### Tuning the mean nearest-neighbour distance of Cd2TeSe (P-4m2) through the biaxial strain in the (001) plane

At which biaxial strain in the (001) plane does the mean nearest-neighbour distance of Cd2TeSe (P-4m2) come to 2.7236 Å, within 0.0006 Å? Calculations with PBE+SOC in SIESTA answer this. At present, the runs are limited to -2.4, -1.6, -0.8 and 0 %.

The search opens with a run at 0 %, which gives 2.7323 Å.

The value so far is too high. Since stretching a crystal usually moves its atoms apart, the next run uses -1.6 %, which gives 2.7237 Å.

With the target of 2.7236 Å met within the tolerance, the search ends.